Which of 11 crystals that contain lutetium has an electronic permittivity of 4.52, within 0.10? We calculate the electronic permittivity one candidate at a time with PBEsol in VASP.

The table below lists the band gap for every candidate, taken from earlier calculations.

```
candidate  structure  band gap (eV)
LuMgScO4        I4mm           2.66
CsLuC2O6        C2/c           4.30
LiLuO2      I4_1/amd           3.93
LuGaO3            Cm           2.65
LuYTa2O8          P2           3.98
LaLuO3          Imma           3.58
LuTaGe2O6      Fm-3m           1.42
Lu2Ti2O7       Fd-3m           2.52
LuAlO3          P3m1           3.03
LuYMgO4         I4mm           3.20
LuVO4       I4_1/amd           2.86
```

Among crystals that contain lutetium, a larger band gap has mostly gone with a lower electronic permittivity in earlier results. We use this to pick candidates.

We start with CsLuC2O6, which gives 2.85. Since the value falls short, we try LuYMgO4, whose band gap is smaller at 3.20 eV. It gives 4.55. This crystal fits the search, and no further candidates need to be checked.